### Matching a target maximum zone-centre phonon frequency without LO shift among crystals that contain phosphorus

This search looked for a crystal among 12 crystals that contain phosphorus whose maximum zone-centre phonon frequency without LO shift came to 324.0 cm⁻¹ within 20.0 cm⁻¹, calculating each candidate in turn with PET-OMAD-S in UPET.

Before the search, the bulk modulus of each candidate was known from earlier calculations. The values were these.

```
candidate   structure  bulk modulus (GPa)
MoPN3            Amm2                 201
Al5As2P3        I-4m2                  77
GaB4P5             Cm                 141
Ag2SbPS4         C2/m                  82
AlIn6As2P5       I4mm                  65
In3AsP2          P3m1                  61
Ga3AsPN          P3m1                  89
Al4AsP3         I-42m                  79
AlGa4P5           I-4                  79
In3SbP2         I-4m2                  54
In5Bi2AsP2         Cm                  47
AlGaSbP          Pmm2                  63
```

Earlier results for crystals that contain phosphorus had shown that those with a higher bulk modulus mostly had a higher maximum zone-centre phonon frequency without LO shift. This guided the choice of candidates.

The first candidate was AlGaSbP, with a maximum zone-centre phonon frequency without LO shift of 394.2 cm⁻¹.

This was too high, so a crystal with a lower bulk modulus came next: In5Bi2AsP2, with 47 GPa. It gave 304.9 cm⁻¹.

With this result, the crystal that had been sought was found after two runs.